**Screening crystals of space group P4mm for a target maximum zone-centre phonon frequency without LO shift**

The search covers 10 crystals of space group P4mm and looks for a maximum zone-centre phonon frequency without LO shift of 875.74 cm⁻¹ within 20.00 cm⁻¹. Each candidate is calculated in turn with SevenNet-0 in SevenNet. The mean atomic mass is available for all candidates beforehand:

```
candidate   mean atomic mass (u)
LiSnO3                     34.73
ZrSnPb2O6                  72.03
NbWMoO9                    43.06
Mn3Fe3Ni2                  56.22
TiAlCoIr                   81.50
SmB5P                      33.63
SrCaCu2Bi4                136.34
ZrTiGe2O6                  38.03
HfSnPb2O6                  80.76
TiSnPb2O6                  67.70
```

Among crystals of space group P4mm, earlier results show that a higher mean atomic mass mostly goes with a lower maximum zone-centre phonon frequency without LO shift. This guides the choice of candidates. Starting with ZrSnPb2O6, the result is 727.41 cm⁻¹. To raise the result, Mn3Fe3Ni2 is tried, with a lower mean atomic mass of 56.22 u. It gives 326.47 cm⁻¹. Against the rule of thumb, Mn3Fe3Ni2 moved the result away from the target. Mean atomic mass alone does not decide, and the search goes on. Next, with a lower mean atomic mass: SmB5P (33.63 u), giving 1272.14 cm⁻¹. The last two results give a linear estimate of about 43.10 u for the mean atomic mass, so NbWMoO9, at 43.06 u, is next. It gives 887.88 cm⁻¹. The search stops here, since this crystal matches 875.74 cm⁻¹.